At which strain along [010] under uniaxial stress does the transverse strain of In5AsP4 (Imm2) come to 0.381 %, within 0.090 %? Runs with PBE+D4 in CP2K 2026.2 were made to find out. Runs were possible only at the following settings: -3, -1.5, +1.5 and +3 %.

A first run at +1.5 % gave −0.430 %. With the value so far too low, the search moved to the side indicated by the physics, because a crystal that is stretched in one direction usually shrinks across it. The run at −3 % gave 0.834 %.

The last two runs, joined by a straight line, met the target near −1.4 %. The next run used −1.5 %, as near as was available, and gave 0.417 %. This was close enough to 0.381 %, and the search was closed after three runs.